Among 14 crystals that contain fluorine, the one sought has a formation energy of −0.49 eV/atom, allowing 0.09 eV/atom. Its formation energy is obtained candidate by candidate with PBE+D3(BJ) in GPAW. Known values of mean atomic mass for all candidates are listed below.

| candidate | structure | mean atomic mass (u) |
|---|---|---|
| CdHgBiF | P-6m2 | 135.2 |
| YAgNF | P3m1 | 57.4 |
| SrCa2SnF8 | P4mm | 36.5 |
| ZrHfF8 | P2 | 42.2 |
| AlCuF4 | Cmmm | 27.8 |
| BaSnF4 | P4/nmm | 55.3 |
| TaPF | P3m1 | 77.0 |
| Ta2CuP3F3 | Cm | 63.9 |
| ZnPbF6 | P4/mmm | 48.3 |
| MoSiN2F4 | Amm2 | 28.5 |
| BaPbF4 | P4/nmm | 70.1 |
| Ti2BrN2F | Pmm2 | 37.1 |
| HgPbF6 | P4/mmm | 65.2 |
| GaCuCl2F2 | P4mm | 40.4 |

Within crystals that contain fluorine, earlier results link a higher mean atomic mass to a higher formation energy in most cases, which guides the choice of candidates.

The first candidate is ZnPbF6, with a formation energy of −1.85 eV/atom. With the result too low, TaPF is chosen for its higher mean atomic mass of 77.0 u. It returns −0.98 eV/atom. Since the result falls short of the target, CdHgBiF follows, its mean atomic mass being higher at 135.2 u. The result is −0.46 eV/atom. Here the crystal that was looked for is found, and no further candidates are needed.